## A target volume per atom among crystals of space group P4/mmm

Using PBEsol in GPAW 26.7.0, the volume per atom is calculated candidate by candidate until one of the 12 crystals of space group P4/mmm comes within 0.70 Å³ of 30.93 Å³. The mean atomic mass is already known for every candidate and is listed below.

<table>
<tr><th>candidate</th><th>mean atomic mass (u)</th></tr>
<tr><td>Cs2BrCl</td><td>95.29</td></tr>
<tr><td>CdSiSb2</td><td>96.00</td></tr>
<tr><td>TiAl5Ir</td><td>53.57</td></tr>
<tr><td>Al9Ni2Pt</td><td>46.28</td></tr>
<tr><td>Al2CoRh</td><td>53.95</td></tr>
<tr><td>LiTl2BiCl6</td><td>83.74</td></tr>
<tr><td>HgCdTe2</td><td>142.05</td></tr>
<tr><td>CuPbO2</td><td>75.69</td></tr>
<tr><td>InAu</td><td>155.89</td></tr>
<tr><td>BiSb</td><td>165.37</td></tr>
<tr><td>AlPbAsSe</td><td>97.02</td></tr>
<tr><td>PtGe3TeSe3</td><td>97.19</td></tr>
</table>

Earlier results for crystals of space group P4/mmm show that those with a higher mean atomic mass mostly have a larger volume per atom. This guides the choice of candidates.

The search begins with Al9Ni2Pt, which gives 14.26 Å³.

Too low. The search turns to HgCdTe2, whose mean atomic mass of 142.05 u is higher, and finds 26.93 Å³.

With the result too low, BiSb follows, having a higher mean atomic mass of 165.37 u. It gives 31.18 Å³.

The search ends here, since this crystal meets the target of 30.93 Å³.